Out of 13 crystals of space group C2 that contain sulfur we seek one whose volume per atom is 20.81 Å³ to within 0.20 Å³, computing the volume per atom for one candidate at a time with HSE06 in the unnamed code. As a guide, the mean atomic mass of each candidate, already known, is listed in the following table.

```
candidate,mean atomic mass (u)
Li2ZnSiSe2S2,41.18
Sc2BiSbS4,68.61
Al2Ag2Se3S,67.33
Cu2B2Te3S,70.45
ZnCu2SiSe2S2,55.33
Li2Al2SeS3,30.37
Al2Cu2Te3S,74.49
ZnAu2SiSe2S2,88.68
In2Cu2Se3S,78.21
Li2In4Bi2Se3S,96.67
Ga4Cu2P2Se3S,61.41
Al2Ag2SeS3,55.61
AlGaCu2Se2S2,55.73
```

In earlier results for crystals of space group C2 that contain sulfur, those with a higher mean atomic mass mostly also had a larger volume per atom. This trend is used to decide which candidate to try next.

AlGaCu2Se2S2 is calculated first, and its volume per atom is 20.36 Å³. Since the value is too low, the next crystal should have a higher mean atomic mass. The choice is Al2Ag2Se3S, at 67.33 u, and it yields 23.89 Å³. The value is too high, so the search turns to a lower mean atomic mass: Ga4Cu2P2Se3S, at 61.41 u, gives 21.00 Å³. The deviation is within the tolerance. The crystal sought has therefore been found after three runs.